Using MACE-MPA-0 in MACE, we look for the biaxial strain in the (001) plane at which Ti3AlN (Pm-3m) has a density of 4.278 g/cm³, give or take 0.006 g/cm³. The workflow supports runs at -0.75, 0, +0.75 and +1.5 % and at no other settings.

Our first run is at 0 % and gives 4.359 g/cm³. The value so far is too high. Since stretching a crystal usually lowers its density, the next setting to try is +0.75 %, which gave 4.319 g/cm³. A linear estimate based on the last two runs gives about +1.52 %. The closest available choice is +1.5 %, which yields 4.279 g/cm³. That is inside the tolerance for a target of 4.278 g/cm³, so we stop after three runs.